ZrN (rock salt): finding the right share of Zr replaced by Nb for a target mean nearest-neighbour distance

Goal for ZrN (rock salt): find the share of Zr replaced by Nb at which its mean nearest-neighbour distance reaches 2.2542 Å, within 0.0040 Å. We calculate this with PET-MAD-S 1.6 in UPET. The available settings are limited to 0, 25, 50, 75 and 100 %, and the answer must be sought among these.

We started at 100 % and got 2.2098 Å. First run was at the edge of the available settings, and the value fell short. That leaves only settings on one side to try. Running 50 % next: 2.2566 Å. That is within the tolerance, so the search stops here after two runs. If we interpolate between the runs, the exact value of 2.2542 Å falls at about 52.6 %.